**Search for a specified minimum direct gap in crystals with the wurtzite structure**

Which of 11 crystals with the wurtzite structure has a minimum direct gap of 7.68 eV, within 0.30 eV? We answer this by calculating the minimum direct gap of one candidate after another with TPSS in Quantum ESPRESSO. Prior to these calculations, the structures were relaxed with PBEsol.

The mean atomic mass of each candidate is already known and is listed below.

| candidate | mean atomic mass (u) |
|---|---|
| ZnS | 48.7 |
| CuCl | 49.5 |
| LiBr | 43.4 |
| SiC | 20.0 |
| CuI | 95.2 |
| CdS | 72.2 |
| AlN | 20.5 |
| CuBr | 71.7 |
| BN | 12.4 |
| BeS | 20.5 |
| MgS | 28.2 |

Earlier results for crystals with the wurtzite structure show that those with a higher mean atomic mass mostly have a smaller minimum direct gap. This guides the choice of candidates. We start with CuI, which gives 1.53 eV. Being below the target, the result calls for a lower mean atomic mass. The next candidate, MgS at 28.2 u, gives 3.72 eV. To raise the result, we select BN, with a lower mean atomic mass of 12.4 u. Its value is 8.59 eV. The linear estimate from the last two results places the target near a mean atomic mass of 15.4 u. The closest remaining candidate is SiC, at 20.0 u, which yields 4.14 eV. No untried candidate has a mean atomic mass in the interval from 12.4 u to 20.0 u, which is where the results and the search rule locate the wanted crystal. The search therefore stops here. The nearest result was that of BN, 8.59 eV.